Finding a suitable mean nearest-neighbour distance among crystals that contain tellurium

Using r2SCAN in GPAW 26.7.0, we calculate the mean nearest-neighbour distance of 14 crystals that contain tellurium one at a time until one reaches 2.9564 Å, within 0.0200 Å. The known mean atomic mass of each candidate is shown below.

```
candidate   structure  mean atomic mass (u)
PbTe        rock salt                   167
MnCdTe2         P-3m1                   106
AlGaTe2        I4/mcm                    88
CdTe        NiAs type                   120
K2TeBrF6        Fm-3m                    40
Hg2TeSe        P4/mmm                   152
HgTe         wurtzite                   164
NbCu3Te3Se        R3m                    93
YGa3Te4          I422                   101
Ga2Te5           I4/m                   111
CaMg2CdTe4         Cm                    89
GaAgTe2         I-42d                   108
ZnPbTeS           R3m                   108
GeSnTeSe       P4/mmm                    99
```

The choice of candidates is guided by earlier results for crystals that contain tellurium, in which a higher mean atomic mass usually came with a larger mean nearest-neighbour distance.

The search starts with CaMg2CdTe4, whose mean nearest-neighbour distance is found to be 2.8363 Å.

Being below the target, this result leads us to MnCdTe2, which has a higher mean atomic mass of 106 u. The calculation returns 2.9654 Å.

This crystal is therefore the one being looked for, and the search stops.